For Ga2In2Se3S (P3m1), the biaxial strain in the (0001) plane is sought at which the mean nearest-neighbour distance comes to 2.5360 Å, within 0.0020 Å. Each run is a calculation with PBE+D3(BJ) in VASP. The set of settings at which calculations were possible is limited to -2, -1, 0, +1 and +2 %.

The search begins at +2 %, where the value obtained is 2.5530 Å. The value obtained so far is too high. Since stretching a crystal usually moves its atoms apart, the next run uses +1 %, which gives 2.5443 Å. On a linear estimate from the last two points, the target should be reached at roughly 0.0 %. At 0 %, the nearest setting available, the calculation gives 2.5358 Å. The target is thus reached within the tolerance, and the search ends here.

For reference, the table below lists every run discussed so far, arranged in the order of execution.

| strain (%) | mean nearest-neighbour distance (Å) |
|---|---|
| 2 | 2.5530 |
| 1 | 2.5443 |
| 0 | 2.5358 |